I want to know at which strain along [001] under uniaxial stress the transverse strain of YZn (CsCl type) comes to -0.50 %, within 0.10 %. To find out, I run LDA calculations in GPAW. The settings at which I am able to carry out runs are -3, -1.5, +1.5 and +3 %.

My first run is at -1.5 %. The result is 0.56 %.

My result is too high at this point. Since a crystal that is stretched in one direction usually shrinks across it, the next setting should be +1.5 %. It gives -0.55 %. This is within the tolerance, so the search ends here.